Which of 11 crystals of three elements has a mean nearest-neighbour distance of 1.58 Å, within 0.04 Å? Candidates are calculated one by one, using PET-OMAD-S in UPET.

The following table gives the known mean atomic mass for every candidate.

```
candidate  structure  mean atomic mass (u)
SiGe10Sn          Pm                    73
Al3NiCu         P3m1                    41
Cd2AgAu      Heusler                   132
Cd4Te3S           Cm                   108
Hf4CN2         I-4m2                   108
InAlSb2       Pmn2_1                    96
Si7Ge3C4          Cm                    33
Mg6BiSb3          Cm                    72
Nb6AuPt         Pm-3                   119
Ti2CO6          C222                    23
InAlN2        Pmn2_1                    42
```

Earlier results for crystals of three elements show that those with a higher mean atomic mass mostly have a larger mean nearest-neighbour distance. This guides the choice of candidates. The first candidate is InAlN2, with a mean nearest-neighbour distance of 1.95 Å. The value exceeds the target. We therefore moved to Ti2CO6, whose mean atomic mass is lower at 23 u, and obtained 1.57 Å. This crystal meets the requirement, and no further candidates need checking.